The question addressed was at what pressure the lattice parameter c of ScTaPb2O6 (P4/mmm) would be 8.22 Å, with a tolerance of 0.01 Å. It was answered by a series of PBE calculations in VASP. Only the settings 0, 2, 4 and 8 GPa were accessible to the calculations.

At 0 GPa, the initial calculation yielded 8.26 Å. The current value was too high, and because pressure usually shortens the lattice parameters, the search turned to the side this implied. At 4 GPa the result was 8.19 Å. The last two results, joined by a straight line, pointed to roughly 2.3 GPa. Since 2 GPa was the nearest available setting, the run was made there, giving 8.22 Å. This value satisfied the tolerance set for the target, and the search finished after three runs in total.